### Selecting from crystals that contain magnesium for a required band gap

Among 11 crystals that contain magnesium, we search for one whose band gap is 0.99 eV within 0.20 eV. The candidates are calculated one by one with PW91, using FLEUR MaX-R8.1. All structures used here were first relaxed with PBE. The mean atomic mass is known beforehand for all candidates and is given in the following table.

| candidate | structure | mean atomic mass (u) |
|---|---|---|
| Mg2Pb | antifluorite | 85.3 |
| MgSnO3 | cubic perovskite | 38.2 |
| MgPbTeSe | R3m | 109.5 |
| MgZn3O4 | Amm2 | 35.6 |
| MgSnN2 | P3m1 | 42.8 |
| Mg3Cd5Te8 | Pm | 103.5 |
| Mg2HfGeO6 | R3 | 39.6 |
| MgF2 | rutile | 20.8 |
| MgZn | Pmma | 44.8 |
| MgHfO3 | I4/mcm | 50.2 |
| MgZn2O3 | P3m1 | 33.8 |

In crystals that contain magnesium, as earlier results show, the band gap mostly decreases as the mean atomic mass becomes higher. This served as our guide in the search.

The first candidate is MgF2, and its band gap comes out as 6.86 eV. The result is above the target. We therefore pick MgPbTeSe, whose mean atomic mass is higher at 109.5 u, and obtain 0.57 eV. A linear estimate from the last two results gives a mean atomic mass of about 103.6 u. The closest remaining candidate is Mg3Cd5Te8, at 103.5 u. It gives 1.09 eV. Since this crystal meets the target, we stop here.